Finding a crystal with a chosen band gap among crystals of four elements

Here we have 11 crystals of four elements, and we look for one with a band gap of 3.4 eV, within 0.2 eV. The band gap is calculated for one candidate at a time with GLLB-SC in GPAW. Before these calculations, the crystal structures had been relaxed with a different method, PBE+D3(BJ). Before we start, the table shows the known mean atomic mass of every candidate.

```
candidate    structure  mean atomic mass (u)
Mo2TeSeS2         P3m1                    77
SrZrBr2O2         P4mm                    62
ZrCdBr2O2         P4mm                    66
Mo4Te3SeS4          Cm                    81
ZrHfSe3S            Pm                    90
Zr3SnSe7S         P3m1                    81
BiSb3Te5Se         R3m                   129
Cd3HgBr3Cl5         Cm                    80
Hf3TeSe2S3        P31m                   102
As2Te2ICl         P3m1                    95
W3MoSe5S3         P3m1                    95
```

Here is a helpful pattern from earlier results: among crystals of four elements, the band gap mostly falls as the mean atomic mass rises. So we let the mean atomic mass guide our choice. First we calculate As2Te2ICl and get a band gap of 1.2 eV. To bring the value up, we go to a crystal with a lower mean atomic mass: ZrCdBr2O2, at 66 u. This gives 3.4 eV. This is close enough to 3.4 eV: ZrCdBr2O2 gives 3.4 eV. In total, we made two runs.